The question here concerns Si5Ge (Cm): what biaxial strain in the (001) plane brings its volume per atom to 22.11 Å³, give or take 0.05 Å³? Calculations with Tersoff, carried out in LAMMPS, provide the answer. For this question we are restricted to runs at -1.2, 0, +1.2 and +2.4 %.

Starting at 0 %, we obtain 22.42 Å³.

The result up to this point is too high. It is known that stretching a crystal usually gives it more volume, so the setting has to be shifted accordingly, and with -1.2 % the calculation gives 22.12 Å³.

This meets the target: at -1.2 % the result is 22.12 Å³, reached after two runs in all.